This brief searches 15 films that contain zinc for one whose electron affinity is 3.180 eV, to within 0.040 eV. Each candidate is calculated in turn with PBE0@PBE, using GPAW. The structures used here come from an earlier relaxation with PBEsol.

Below, the band gap of each candidate is given as found in earlier calculations.

```
candidate	crystal structure	film	band gap (eV)
ZnCd2S3(100)	C2	18.0 Å	3.324
MgZnTe2(11-20)	R3m	6.6 Å	3.270
Mg2ZnCdO4(110)	P4mm	11.0 Å	3.224
Mg2Zn2SeS3(11-20)	P3m1	5.9 Å	4.480
Zn2PI(11-20)	P3m1	8.1 Å	3.549
Zn3SeS2(11-20)	P3m1	5.8 Å	3.985
ZnCdTe2(11-20)	R3m	8.8 Å	3.097
ZnCdSeS(11-20)	R3m	8.1 Å	3.471
Sr2ZnWO6(010)	P2_1/c	5.6 Å	5.420
ZnSb(010)	Pbca	11.5 Å	1.442
CdZnS2(11-20)	P3m1	3.9 Å	4.487
ZnSe(11-20)	wurtzite	6.0 Å	4.062
Zn2TeS(11-20)	R3m	8.1 Å	3.520
MgZnO2(11-20)	R-3m	6.0 Å	3.506
MgZn2Te2Se(100)	Imm2	8.5 Å	3.567
```

Earlier results indicate that, for films that contain zinc, the electron affinity is mostly smaller where the band gap is larger. The choice of candidates follows this pattern.

For ZnCdSeS(11-20), the first candidate, the calculated electron affinity is 3.460 eV. The result lies above the target. The next candidate therefore has a larger band gap: Zn3SeS2(11-20), at 3.985 eV, which gives 3.050 eV. Too low. A smaller band gap should help, so Zn2PI(11-20) (3.549 eV) comes next and yields 2.761 eV. Contrary to the rule of thumb, Zn2PI(11-20) took the value further from the target. The band gap is clearly not all that counts, and the search continues. Since the value is too low, we turn to MgZnO2(11-20), with a smaller band gap of 3.506 eV. The result is 3.175 eV. With this result, the search has found its crystal after four runs.